### Which pressure sets the density of CuRh (Cmmm) to a given value

Target: density of CuRh (Cmmm) equal to 10.62 g/cm³ within 0.03 g/cm³, varying pressure. Method r2SCAN, code GPAW 26.7.0. There are no runs outside 0, 3, 6 and 12 GPa, so intermediate settings cannot be checked.

The initial calculation at 0 GPa gives 10.48 g/cm³. Current result: too low. Pressure raises the density, so the correction points one way, and 6 GPa is the next run. It gives 10.78 g/cm³.

A straight-line estimate through the last two runs gives about 2.8 GPa. Running the nearest setting, 3 GPa, yields 10.64 g/cm³. That is close enough to 10.62 g/cm³ to be within the tolerance, so no further runs are needed.